The aim is to find the biaxial strain in its plane at which the minimum direct gap of Bi2Te3 (single layer) comes to 1.126 eV, within 0.007 eV. Calculations with PBE in VASP 6.6.1 are used for this. Runs can be carried out at the following settings only: -1, 0, +1 and +2 %.

The search begins at 0 %, with a result of 1.219 eV. This is too high. One run does not show which direction to take, so a second run is made at +1 %. It gives 1.170 eV. A straight line through the last two runs reaches the target at about +1.9 %. The nearest setting available is +2 %, which gives 1.121 eV. The target is 1.126 eV, and this result falls within the tolerance. The search ends after three runs.